My aim was to find the biaxial strain in the (0001) plane for which the volume per atom of Y (hcp) comes to 32.34 Å³ with an accuracy of 0.08 Å³. I did this with PET-OMat-S in UPET. I could only run the calculations at -1.2, 0, +1.2 and +2.4 %.

At 0 %, where I began, the value came out as 32.85 Å³. Because stretching a crystal usually gives it more volume, and my value was too high, I tried -1.2 % next and obtained 32.36 Å³. Because this result is within the tolerance of the target, I did not need any further runs.